## Al3Ga2Sb4P (R3m): setting the density by changing the biaxial strain in the (0001) plane

At which biaxial strain in the (0001) plane does the density of Al3Ga2Sb4P (R3m) reach 4.495 g/cm³, within 0.010 g/cm³? Calculations with LDA in SIESTA 5.4.2 answer this. Only the values -1, 0, +1 and +2 % can be sampled in the calculations.

A first run at 0 % yields 4.587 g/cm³. The last value was too high. It is known that stretching a crystal usually lowers its density. This points to +1 % as the next setting. The run gave 4.519 g/cm³. The last change helped but fell short. At +2 %, further along, the result is 4.454 g/cm³. We found no setting that fits. +1 % and +2 % are neighbouring settings, and their results bracket the target of 4.495 g/cm³. Both fall outside the tolerance. +1 % gives the closest value, 4.519 g/cm³. A straight line between the two results meets the target at about +1.4 %.